Finding a volume per atom match among crystals of space group C222_1

Search across 9 crystals of space group C222_1. Target volume per atom: 29.17 Å³ ± 0.50 Å³. Each candidate is run with SevenNet-0+D3(BJ) in SevenNet 0.13.0. Mean atomic mass, already available, per candidate:

\begin{tabular}{lr}
\hline
candidate & mean atomic mass (u) \\
\hline
TiO2 & 26.62 \\
SiCO4 & 17.35 \\
Li2AlGaO4 & 21.82 \\
SnSiO4 & 35.13 \\
SiGeO4 & 27.45 \\
MgZn2S3 & 41.87 \\
Li2HgGeO4 & 43.89 \\
AlGa2Sb3 & 88.62 \\
SiO2 & 20.03 \\
\hline
\end{tabular}

Guide for the selection: in earlier results for crystals of space group C222_1, mean atomic masses and volumes per atom mostly rise together.

Starting with Li2HgGeO4, the volume per atom comes out as 12.78 Å³. Result too low. Next candidate AlGa2Sb3, mean atomic mass 88.62 u, higher than before. Result 28.97 Å³. Target met. This crystal ends the search after two runs.